Target: an electron affinity of 4.01 eV, within 0.10 eV, among 9 films with (001) faces. Candidates are calculated one at a time with HSE06 in VASP. The calculations use structures relaxed earlier with PBE.

Band gap from earlier calculations, by candidate:

| candidate | crystal structure | film | band gap (eV) |
|---|---|---|---|
| ZrTiO4(001) | P2_1 | 10.3 Å | 3.882 |
| HfSi2O6(001) | – | 8 Å, Hf at the surface | 2.148 |
| Si2GeO6(001) | – | 8 Å, Ge at the surface | 2.863 |
| Ag2Se(001) | P2_12_12_1 | 15.4 Å | 0.353 |
| GaN(001) | rock salt | 8.5 Å | 1.285 |
| RbBH4(001) | F-43m | 17.4 Å | 6.742 |
| SrO(001) | rock salt | 13.0 Å | 3.417 |
| LiCl(001) | rock salt | 10.3 Å | 7.039 |
| Si3Ge(001) | Cmcm | 7.8 Å, H-capped | 1.909 |

Earlier results for films with (001) faces show that those with a larger band gap mostly have a smaller electron affinity. This guides the choice of candidates. Candidate 1, RbBH4(001): electron affinity 0.76 eV. That is too low. Next comes a crystal with a smaller band gap: HfSi2O6(001), at 2.148 eV. It gives 1.44 eV. Below target. Ag2Se(001), whose band gap is smaller at 0.353 eV, gives 5.25 eV. A straight line through the last two results puts the target at a band gap of about 0.937 eV. Nearest among those left: GaN(001) (1.285 eV), giving 3.99 eV. This crystal satisfies the search for 4.01 eV. Total: four runs.